There are 12 films with (11-20) faces to choose from. We want one whose ionisation energy is 4.662 eV, within 0.070 eV, and we calculate one candidate at a time with r2SCAN in the unnamed code. Earlier calculations provide a useful starting point. The table lists the band gap of every candidate.

```
candidate            crystal structure                     film  band gap (eV)
MgBe2As2(11-20)                  P-3m1                   15.1 Å          1.059
Al4SbAsP2(11-20)                   R3m                   10.1 Å          0.730
AlBPN(11-20)                      P3m1                    9.5 Å          1.938
SrMg2As2(11-20)                  P-3m1                   13.2 Å          1.757
Zn2Cd2SeS3(11-20)                  R3m                    8.0 Å          2.243
MgCdSe2(11-20)                     R3m                    8.6 Å          2.482
GaAlN2(11-20)                     P3m1                    6.3 Å          2.712
MgHfIn2O6(11-20)                 P-3m1                    3.5 Å          2.570
Li5Ga5Te8Se2(11-20)                  –  11 Å, Se at the surface          1.098
GaInBiAs(11-20)                    R3m                    8.8 Å          0.816
Mg2ZnO3(11-20)                   P-3m1                    4.5 Å          0.985
MgZnCdP2(11-20)                      –   8 Å, Cd at the surface          0.688
```

For films with (11-20) faces, earlier results suggest a pattern. Where the band gap is larger, the ionisation energy is mostly higher as well. We let this guide the search.

1. We start the search with MgCdSe2(11-20) and obtain 6.287 eV.
2. That is too high, so next we pick a crystal with a smaller band gap: GaInBiAs(11-20), at 0.816 eV. It gives 4.631 eV.

That value is near enough to the target, and we stop here with this crystal.